One candidate at a time, Stillinger-Weber calculations in LAMMPS 22 Jul 2025 give the surface energy of 9 films that contain tellurium, until one reaches 0.85 J/m² within 0.01 J/m².

Earlier calculations give the mean nearest-neighbour distance of each candidate, listed below.

| candidate | crystal structure | film | mean nearest-neighbour distance (Å) |
|---|---|---|---|
| HgZnTe2(110) | I-42d | 13.4 Å | 2.685 |
| Zn4CdTeSe4(11-20) | R3m | 8.2 Å | 2.495 |
| Cd3TeSeS(010) | Imm2 | 8.8 Å | 2.609 |
| Zn3Te2S(010) | Cm | 6.3 Å | 2.472 |
| ZnCd2Hg3Te3S3(010) | Cm | 6.5 Å | 2.532 |
| ZnCd3Te2Se2(010) | Cm | 11.1 Å | 2.600 |
| Hg3TeS2(11-20) | P3m1 | 6.6 Å | 2.581 |
| HgTe(110) | zinc blende | 7.0 Å | 2.797 |
| ZnHg3Te2Se2(010) | Cm | 10.9 Å | 2.599 |

In films that contain tellurium, the surface energy is mostly lower when the mean nearest-neighbour distance is larger, as earlier results show. The search uses this trend to pick candidates.

The first candidate is ZnHg3Te2Se2(010), with a surface energy of 0.52 J/m². The result lies below the target. Next is Zn3Te2S(010), whose mean nearest-neighbour distance of 2.472 Å is smaller, and the calculation gives 0.84 J/m². This crystal is the one that was looked for, and the search ends after two runs.